This section traces a search for the biaxial strain in the (10-10) plane at which the density of HfSi4GeN8 (R3m) equals 6.167 g/cm³, within 0.010 g/cm³, based on PET-OMAD-S calculations performed in UPET 0.3.1. It should be kept in mind that the calculations were restricted to -3, -2, -1 and 0 %.

At 0 %, the initial run returns 5.984 g/cm³.

The current value is too low, and the physics offers a clear guide here: stretching a crystal usually lowers its density. Following this, the search turns to -2 %, where the value is 6.161 g/cm³.

That result is close enough to the target, so no further runs are needed. In total the search took two runs.